## The Fermi velocity of WMo2 (Fmmm) as a function of biaxial strain in the (100) plane

At what biaxial strain in the (100) plane is the Fermi velocity of WMo2 (Fmmm) equal to 7.755 ×10⁵ m/s, within 0.010 ×10⁵ m/s? We settle this with rev-vdW-DF2 calculations in CP2K. Keep in mind that the runs are limited to -2, -1, 0, +1 and +2 %.

A first run at +2 % comes out at 7.419 ×10⁵ m/s.

We started at the edge of the range and landed too low. From here the search can only go one way, so we try 0 %. This gives 7.732 ×10⁵ m/s.

Closer, but short of the target, so the next run is at -1 %, a bit further. Result: 7.797 ×10⁵ m/s.

The target of 7.755 ×10⁵ m/s lies between the results for -1 % and 0 %, but neither is within the tolerance. The closest is 0 %, with 7.732 ×10⁵ m/s. A straight line between the two results would reach the target at about -0.4 %.

For reference, every run from this section is collected in the following table, from first to last.

| strain (%) | mean Fermi velocity (×10⁵ m/s) |
|---|---|
| 2 | 7.419 |
| 0 | 7.732 |
| -1 | 7.797 |